# Searching crystals that contain carbon for a given minimum direct gap

Using HSE06@PBE in GPAW, I calculate the minimum direct gap of 12 crystals that contain carbon one by one until one comes to 4.23 eV, within 0.30 eV. For the structures themselves I relied on a prior relaxation with PBEsol. The mean atomic mass of each candidate is already known and listed below.

```json
[
  {"candidate": "Na3AlSeC", "structure": "Ima2", "mean atomic mass (u)": 31.2},
  {"candidate": "B2CS", "structure": "R3m", "mean atomic mass (u)": 16.4},
  {"candidate": "LiGaC", "structure": "P6_3/mmc", "mean atomic mass (u)": 29.6},
  {"candidate": "Cs2PdC2", "structure": "P-3m1", "mean atomic mass (u)": 79.3},
  {"candidate": "Na2CO3", "structure": "C2/m", "mean atomic mass (u)": 17.7},
  {"candidate": "SnC2O6", "structure": "C222", "mean atomic mass (u)": 26.5},
  {"candidate": "CO2", "structure": "P3_221", "mean atomic mass (u)": 14.7},
  {"candidate": "KSeCN", "structure": "Pbcm", "mean atomic mass (u)": 36.0},
  {"candidate": "NbGaC2", "structure": "P6_3mc", "mean atomic mass (u)": 46.7},
  {"candidate": "CaCN2", "structure": "I-42d", "mean atomic mass (u)": 20.0},
  {"candidate": "Lu2H2C", "structure": "I-4m2", "mean atomic mass (u)": 72.8},
  {"candidate": "SiCO4", "structure": "P6_3", "mean atomic mass (u)": 17.3}
]
```

To pick candidates, I rely on what earlier results show for crystals that contain carbon: those with a higher mean atomic mass mostly have a smaller minimum direct gap. I begin the search with CaCN2 and obtain 4.80 eV. I need a lower value, so I go to a crystal with a higher mean atomic mass. For SnC2O6, with 26.5 u, I get 4.28 eV. So this crystal is the one I wanted, and I stop here.